The goal is a band gap of 0.968 eV, within 0.100 eV, among 11 crystals of three elements. We calculate candidates one by one with LDA in ABINIT 10.8.3. The crystal structures used here are relaxed beforehand with PBEsol.

The table lists the mean atomic mass of each candidate, which is already known.

```
candidate	structure	mean atomic mass (u)
Na3TaS4	P-43m	47.27
TaNbO5	Pmm2	50.55
Zr3Ge3N8	R-3m	43.12
CaTiO3	cubic perovskite	27.19
FeCoPt	Imm2	103.29
ScGaO3	R3c	32.54
In3AsP2	P3m1	80.22
SnPbO3	cubic perovskite	74.78
Hg4Te3Se	P-4m2	158.02
GaAuO2	R-3m	74.67
Zn2CdAg	Heusler	87.76
```

We choose candidates using a trend from earlier results for crystals of three elements: where the mean atomic mass is higher, the band gap is mostly smaller.

First comes Hg4Te3Se, with a result of 0.000 eV.

We need a higher result, so we take FeCoPt, with a lower mean atomic mass of 103.29 u. The calculation gives 0.000 eV.

The result is too low. Next comes SnPbO3, whose mean atomic mass is lower at 74.78 u, and it yields 1.244 eV.

From the last two points, a straight line gave about 81.11 u for the mean atomic mass at the target. In3AsP2, with 80.22 u, was nearest among those left and gave 0.000 eV.

This search finds no match. Going by the results and the rule that guides the search, the wanted mean atomic mass lies between 74.78 u and 80.22 u. None of the candidates we have not yet tried fall in that window. The best result remains SnPbO3's, at 1.244 eV.